**Candidate crystals of four elements for a prescribed mean nearest-neighbour distance**

The search covers 15 crystals of four elements. The target is a mean nearest-neighbour distance of 1.76 Å with a tolerance of 0.03 Å, and each candidate is calculated singly with SevenNet-0+D3(BJ) in SevenNet. The table below lists the candidates together with their mean atomic mass, which is already known.

```
candidate    structure  mean atomic mass (u)
SiSnN2O             Cc                 38.16
Al2Ga2SbAs3         Cm                 67.49
KLiTa2O6          Pmm2                 50.39
NaMgHBr2          P2/m                 41.62
Zr2SnPbO8         Cmm2                 53.03
Sr2ZrPbO6        Fm-3m                 56.97
LiZr2BiO6       P4/mmm                 49.44
TiSiN2O             Cc                 23.99
MgZnAl4O8        F-43m                 23.26
In4Cu3AgS8          C2                 63.39
NaTi2BiO6        Fm-3m                 42.37
BiSb3Te3S3          Cm                105.32
ZnAl2Se2S2        Cmm2                 48.77
Ba2ZrTiO6         P4mm                 50.97
Ca4SbAsO          I4mm                 53.28
```

The choice among candidates rests on a trend seen earlier for crystals of four elements. There, a larger mean nearest-neighbour distance mostly accompanies a higher mean atomic mass.

The search starts with BiSb3Te3S3, which gives 2.82 Å. The target lies below this value. The next crystal should have a lower mean atomic mass, and SiSnN2O, at 38.16 u, is chosen. Its result is 1.74 Å. This is the crystal that was looked for. No further candidate needs to be examined.